## Zr4Hf2C3N3 (C2/m): adjusting biaxial strain in the (100) plane to reach a target mean nearest-neighbour distance

This search concerns Zr4Hf2C3N3 (C2/m): which biaxial strain in the (100) plane gives a mean nearest-neighbour distance of 2.2772 Å, within 0.0030 Å? Each run is a PBE calculation in VASP 6.6.1. We can only run the calculations at -2.4, -1.2, 0, +1.2 and +2.4 %.

At 0 %, the first result is 2.2892 Å. Our value is too high, and stretching a crystal usually moves its atoms apart. The search therefore moves to -2.4 %, where we get 2.2556 Å.

From the last two runs, a linear estimate points to -0.9 %. Rounding to the nearest available setting, we run at -1.2 % and obtain 2.2756 Å. This meets the target of 2.2772 Å within the tolerance. The search is complete.